This section looks for a crystal among 10 crystals of space group P2/m whose minimum direct gap is 1.220 eV, give or take 0.080 eV. Candidates are calculated one by one with WC in FLEUR. The geometries were taken from an earlier relaxation carried out with PBE. We already know the mean atomic mass of each candidate, collected in the table below.

```
candidate   mean atomic mass (u)
Si2GeSnO8                   31.3
NaLaZrTiO6                  39.7
HfSi2GeO8                   36.3
YSc2InN4                    43.7
Si3SnO8                     27.6
Si3GeO8                     23.7
KLaZrTiO6                   41.3
Sc2AlInN4                   36.0
NaLiIr2O4                   59.8
Y6ScInN8                    50.3
```

Earlier work on crystals of space group P2/m suggests a helpful rule for them: where the mean atomic mass is higher, the minimum direct gap is mostly smaller. This guides the choice. Starting with Y6ScInN8, the calculation gives 0.459 eV. With the result below the target, we try KLaZrTiO6, whose mean atomic mass of 41.3 u is lower. Its result is 2.415 eV. A linear estimate from the last two results points to a mean atomic mass near 46.8 u. The nearest remaining candidate is YSc2InN4, at 43.7 u, which yields 0.753 eV. Where does this leave the search? Judging by the results and the rule used to choose candidates, the wanted mean atomic mass lies between 41.3 u and 43.7 u. None of the remaining candidates sits in that window, so the search ends after three runs. The best we found was 0.753 eV for YSc2InN4.